Finding the biaxial strain in the (001) plane that gives Al3B5C (Amm2) the wanted volume per atom

The aim is to find the biaxial strain in the (001) plane at which Al3B5C (Amm2) reaches a volume per atom of 8.25 Å³, to within 0.05 Å³. We use PBE calculations, run in GPAW. Calculations are only available at the following settings: -3, -1.5, 0, +1.5 and +3 %.

We start at 0 %, which gives 8.71 Å³. With the value too high at this point, the physics helps: stretching a crystal usually gives it more volume. Following that, the next setting is -3 %, which gave 8.25 Å³. With that, the result is within the tolerance and the search is done.